Target: a volume per atom of 9.51 Å³ for C (diamond), within 0.50 Å³. Setting to vary: share of C replaced by Si. Each value is calculated with optB88-vdW in VASP 6.6.1. The setting is limited to a fixed set. It can take 0, 37.5, 50, 87.5 and 100 %, and nothing in between.

The search begins at 50 %, where the value is 10.51 Å³. Too high. With one point the direction is unclear. A second run at 37.5 % gives 9.30 Å³. This meets the target of 9.51 Å³. The search took two runs. For exactly 9.51 Å³, interpolation gives a setting of about 39.7 %.